## Matching a wanted density within crystals of space group P3m1

Which of 13 crystals of space group P3m1 has a density of 2.99 g/cm³, within 0.10 g/cm³? The density is calculated for one candidate at a time with PBE in VASP 6.6.1.

The candidates and their known mean atomic masses are as follows.

| candidate | mean atomic mass (u) |
|---|---|
| ZnCd5S6 | 68 |
| Cd2HgSe3 | 110 |
| Bi2Se3 | 131 |
| Ba2Mo2Te | 119 |
| Si2C | 23 |
| SiB4 | 14 |
| MoSiP3 | 43 |
| GaB2As3 | 53 |
| GeSn5 | 111 |
| Sr4AlO5 | 46 |
| InSb2As3 | 97 |
| Zn2Ga2O3 | 45 |
| ScAl2N3 | 23 |

Within crystals of space group P3m1, earlier results link a higher mean atomic mass to a higher density in most cases. This points the search to the next candidate.

The first candidate is Bi2Se3, with a density of 6.81 g/cm³. Since the value exceeds the target, SiB4 follows, with a lower mean atomic mass of 14 u. It yields 2.50 g/cm³. The result is below the target. We turn to Si2C, whose mean atomic mass is higher at 23 u, and obtain 2.94 g/cm³. This crystal is therefore the one sought, and the search ends after three runs.